The task for SiC (zinc blende) is to find the strain along [110] under uniaxial stress that brings its band gap to 1.620 eV, within 0.020 eV, using r2SCAN calculations in GPAW. We can run at 0, +1.2, +2.4 and +3.6 %, with nothing in between.

Starting point 0 % yields 1.749 eV. With the starting run at the edge of the range and its value too high, all remaining candidates lie on one side. Result for +2.4 %: 1.514 eV. Drawing a straight line through the two latest results puts the target at about +1.3 %, so +1.2 % is used as the nearest available setting. Result: 1.634 eV. This meets the tolerance. Search finished.